Target: an electron affinity of 1.333 eV, within 0.100 eV, from a pool of 9 films that contain chlorine. Each run covers one candidate, using r2SCAN in VASP. Below, each candidate is listed with its band gap from earlier calculations.

```
candidate       crystal structure    film  band gap (eV)
Rb2TeCl6(111)               Fm-3m   6.1 Å            3.0
Cs2TeCl6(111)               Fm-3m  12.0 Å            3.0
BaClF(100)                 P4/nmm   6.5 Å            5.3
CsGeCl3(11-20)                R3m   7.7 Å            3.6
YH2Cl(11-20)               P6/mmm   3.8 Å            3.3
Rb2ICl(110)                P4/mmm   8.8 Å            4.3
Li2HCl(11-20)                R-3m   8.3 Å            4.2
AgCl(001)               rock salt  22.2 Å            1.5
KCl(110)                CsCl type  10.6 Å            5.1
```

Among films that contain chlorine, a larger band gap has mostly gone with a smaller electron affinity in earlier results, and the search uses this as a guide.

First up is Rb2TeCl6(111): 3.320 eV. Above target, so we choose a larger band gap. KCl(110) (5.1 eV) gives 0.759 eV. A straight line through the last two results puts the target at a band gap of about 4.6 eV. Of the candidates left, Rb2ICl(110) comes nearest with 4.3 eV, and it gives 1.189 eV. The linear estimate from the last two results is a band gap of about 4.0 eV. Li2HCl(11-20), with 4.2 eV, is nearest among those left and gives 1.335 eV. The search is therefore over: this crystal meets 1.333 eV.